Question: which of 8 crystals of space group R-3 has an elastic constant C44 of 113.9 GPa, within 0.9 GPa? We calculate the elastic constant C44 with MACE-MPA-0 in MACE, one candidate at a time.

Known volumes per atom of the candidates, from earlier calculations:

| candidate | volume per atom (Å³) |
|---|---|
| Sc2SnPbO6 | 14.6 |
| MgTiBi2O6 | 12.8 |
| NbRu3O8 | 10.4 |
| La2SnPbO6 | 16.7 |
| Y2ScAlO6 | 11.7 |
| CaLu2CrO6 | 12.8 |
| Y2SnPbO6 | 16.0 |
| TiCdB2O6 | 10.5 |

For crystals of space group R-3, earlier results point one way: a larger volume per atom mostly comes with a lower elastic constant C44. The choice of candidate follows this.

We start with CaLu2CrO6, which gives 36.7 GPa. The value falls short. A smaller volume per atom should help, so NbRu3O8, at 10.4 Å³. It gives 113.7 GPa. So this is the crystal we were looking for.